Screening crystals of space group Imm2 that contain selenium for a wanted transverse speed of sound

Using SevenNet with SevenNet-l3i5, candidates among 12 crystals of space group Imm2 that contain selenium are calculated one by one until one has a transverse speed of sound of 1.24 km/s, within 0.05 km/s. Earlier calculations give the volume per atom of each candidate:

```
candidate    volume per atom (Å³)
Zn3CdHgSe5                 26.215
CdHg4Se5                   30.723
Hg3TeSe2                   32.861
Zn5TeSe2S2                 23.336
ZnCdHgSe3                  28.045
Zn3TeSe2                   25.503
Mg2Hg3Se5                  29.429
Mg3Se2S                    25.614
Mg5TeSe2S2                 26.541
Hg5TeSe2S2                 30.346
Cd7Te2Se2S3                29.846
Zn4HgTeSe4                 26.149
```

Among crystals of space group Imm2 that contain selenium, a larger volume per atom mostly goes with a lower transverse speed of sound, according to earlier results. The choice follows this.

1. Run 1 is Zn3CdHgSe5. Result: 1.74 km/s.
2. To bring the value down, Mg2Hg3Se5 is chosen (volume per atom 29.429 Å³, larger). Result: 1.53 km/s.
3. Since the value is too high, a crystal with a larger volume per atom is chosen next. This is Hg5TeSe2S2, with 30.346 Å³, and it gives 1.30 km/s.
4. The last two results, joined by a straight line, point to a volume per atom of about 30.585 Å³. Taking CdHg4Se5, at 30.723 Å³, gives 1.34 km/s.
5. The rule of thumb fails for CdHg4Se5: its result lies further off. The volume per atom is only a rough guide. Since the value is too high, a crystal with a larger volume per atom is chosen next. This is Hg3TeSe2, with 32.861 Å³, and it gives 1.26 km/s.

This crystal fits the target, and the search ends after five runs.